At which biaxial strain in the (001) plane does the mean nearest-neighbour distance of CaCrO4 (I4_1/amd) come to 1.7889 Å, within 0.0010 Å? We settle this by calculations with PBE in VASP 6.6.1. Calculations are available only at the following settings: -1.5, -0.75, 0, +0.75 and +1.5 %.

At +1.5 %, the first run gives 1.7942 Å.
With the result too high, we can rely on a simple physical fact: stretching a crystal usually moves its atoms apart. The setting that this suggests next is +0.75 %, and it gives 1.7894 Å.
Since this agrees with 1.7889 Å within the tolerance, the search is complete after two runs.